For Si3GeC2 (Cmc2_1), we search for the strain along [100] under uniaxial stress that gives an effective hole mass of 0.620 mₑ within 0.005 mₑ. The calculations use HSE06 in VASP 6.6.1. Only the settings -0.5, 0, +0.5 and +1 % are open to calculation.

We start at 0 % and obtain 0.564 mₑ.

This lies below the target, and a single run does not show which way to go, so we make a second run at +1 %, which gives 0.660 mₑ.

Drawing a straight line through the last two results, we expect the target at about +0.58 %. The nearest setting, +0.5 %, yields 0.618 mₑ.

The value falls within the tolerance, and the search concludes here.